### Screening crystals that contain rubidium for a given entropy at 298 K

The aim is to find, among 16 crystals that contain rubidium, a crystal whose entropy at 298 K is 29.9 J/(K·mol of atoms) to within 1.0 J/(K·mol of atoms). The entropy at 298 K was computed with PET-OMAD-S in UPET 0.3.1, one candidate at a time. For all candidates, the mean atomic mass is already known. The values are given in the following table.

```
candidate                  mean atomic mass (u)
RbK3Br4 (Pm-3m)                           65.30
RbBi2 (cubic Laves)                      167.81
Cs3RbPd2C4 (Cm)                           74.51
RbBiS2 (R-3m)                             89.64
RbZnF3 (cubic perovskite)                 41.57
Cs3RbBr4 (Pm-3m)                         100.48
Cs2RbI3 (P-3m1)                          122.00
CsRb2I3 (P-3m1)                          114.09
RbKCl2 (P4/mmm)                           48.87
RbKBr2 (P4/mmm)                           71.09
Rb4ICl3 (Pm-3m)                           71.89
Rb2HgO2 (I4/mmm)                          80.70
RbK3F4 (Pm-3m)                            34.84
RbYS2 (R-3m)                              59.62
CsRb3Pd2C4 (Cm)                           65.02
Rb6Te2Se (Immm)                           94.11
```

Among crystals that contain rubidium, a higher mean atomic mass mostly goes with a higher entropy at 298 K, according to earlier results. This guides which candidate to try next.

The search begins with CsRb3Pd2C4. Its entropy at 298 K is 37.1 J/(K·mol of atoms). Since the result is too high, we moved to a lower mean atomic mass and calculated RbZnF3 (41.57 u), obtaining 30.2 J/(K·mol of atoms). This crystal therefore meets the requirement, and no further candidates need to be calculated.